Below, the biaxial strain in the (11-20) plane is varied for SiSn (R-3m) until its volume per atom lies within 0.070 Å³ of 28.977 Å³. The calculations were done in CP2K with PBE. Keep in mind that runs exist for -1, 0, +1 and +2 % only.

The first run, at 0 %, gives 28.083 Å³.

Given that the value is too low and that stretching a crystal usually gives it more volume, the appropriate next setting is +2 %. It yields 28.960 Å³. That is close enough to the target of 28.977 Å³, and the search ends after two runs.